The target was a volume per atom of 11.4 Å³, within 0.6 Å³. The candidates were 11 crystals of four elements. I calculated one at a time, with PET-OMat-S in UPET. For guidance I used the mean atomic mass, which is known for all of them:

\begin{tabular}{lrr}
\hline
candidate & structure & mean atomic mass (u) \\
\hline
Ti2Fe4SnC & R-3m & 56.2 \\
GaAgTeS & Aem2 & 84.3 \\
TiNbCN & P3m1 & 41.7 \\
Sr2HfNbO6 & I4/m & 54.3 \\
ScAl2InN4 & R-3m & 33.7 \\
HfTiMo2Si4 & C2/m & 66.3 \\
Al3In5Sb6As2 & Pm & 96.0 \\
YZrHfTi & Cm & 101.6 \\
Fe5Ni2Pd2Pt & P4mm & 80.5 \\
La3MnAl2O9 & P4/mmm & 44.6 \\
InAgAu3Bi & P-6m2 & 170.4 \\
\hline
\end{tabular}

Earlier results help here. For crystals of four elements, those with a higher mean atomic mass mostly show a larger volume per atom. So the mean atomic mass guides the search.

First up was GaAgTeS. The result was 26.9 Å³. That is too high, so I picked a crystal with a lower mean atomic mass: TiNbCN, at 41.7 u. It gave 10.9 Å³. That matches 11.4 Å³ within the tolerance. This is the one. It took two runs.